## Search among crystals that contain selenium for a set Young's modulus

There are 12 crystals that contain selenium. We need one with a Young's modulus of 66.3 GPa within 2.0 GPa. Each candidate is run separately with PBEsol in VASP 6.6.1.

Earlier runs already give the volume per atom for all candidates. See the table.

| candidate | volume per atom (Å³) |
|---|---|
| Hg6Te3Se2S (P3m1) | 31.14 |
| MgZnSe2 (Pmc2_1) | 24.27 |
| Cd3Hg3Se5S (P3m1) | 28.06 |
| ZnCd2Te2Se (I-4m2) | 30.06 |
| Ba4TeSe3 (Pm-3m) | 36.94 |
| FeSe2 (Pa-3) | 15.37 |
| SrLi4Se2I2 (P4/mmm) | 27.47 |
| Y2SeO2 (I4/mmm) | 17.16 |
| K2Ag2TeSe (P4mm) | 27.24 |
| KCu2Se2 (I4/mmm) | 20.74 |
| NbCu3Se3S (R3m) | 21.39 |
| ZnBeCdSe3 (P3m1) | 22.34 |

Earlier results on crystals that contain selenium are used here. In that group, the Young's modulus is mostly lower where the volume per atom is larger. First candidate: FeSe2. Its Young's modulus is 269.3 GPa. Too high. Next is a crystal with a larger volume per atom: Ba4TeSe3, at 36.94 Å³. It gives 53.6 GPa. The result is below target. We move to a smaller volume per atom and pick Hg6Te3Se2S (31.14 Å³). Result: 37.9 GPa. The run on Hg6Te3Se2S did not follow the volume per atom trend. The result moved away from the target. The search goes on. To bring the value up, I turned to a crystal with a smaller volume per atom. That was SrLi4Se2I2, at 27.47 Å³, which gave 28.0 GPa. SrLi4Se2I2 went the wrong way. So the volume per atom is not all that counts. We go on. Since the result is too low, MgZnSe2 is chosen next for its smaller volume per atom of 24.27 Å³. It yields 52.0 GPa. Linear estimate from the last two results: volume per atom near 22.36 Å³. Closest remaining candidate: ZnBeCdSe3, at 22.34 Å³. Result: 66.7 GPa. The target was 66.3 GPa. This crystal meets it, so the search stops.